Which crystal fits? A target Young's modulus among crystals of space group P6/mmm that contain boron

There are 12 crystals of space group P6/mmm that contain boron to choose from. We look for one with a Young's modulus of 480.8 GPa, within 9.0 GPa. The Young's modulus is calculated with PET-OMAD-S in UPET, one candidate at a time.

Earlier calculations give the formation energy of every candidate. These values are listed below.

| candidate | formation energy (eV/atom) |
|---|---|
| HfB2 | -1.05 |
| YZr3B8 | -0.97 |
| HfNb3B8 | -0.86 |
| VB2 | -0.80 |
| NbB2 | -0.78 |
| Mg3ScB8 | -0.32 |
| HfAl3B8 | -0.25 |
| TiNbB4 | -0.97 |
| Hf3NbB8 | -0.99 |
| HfNbB4 | -0.93 |
| Hf3AlB8 | -0.77 |
| TiB2 | -1.13 |

Among crystals of space group P6/mmm that contain boron, a higher formation energy mostly goes with a lower Young's modulus. This is known from earlier results. It guides the choice of candidates. HfNbB4 is calculated first. Its Young's modulus is 464.5 GPa. This is too low. So we pick a crystal with a lower formation energy: Hf3NbB8, with -0.99 eV/atom. It gives 473.8 GPa. Hf3NbB8 gives 473.8 GPa, which is within the tolerance. The search is complete after two runs.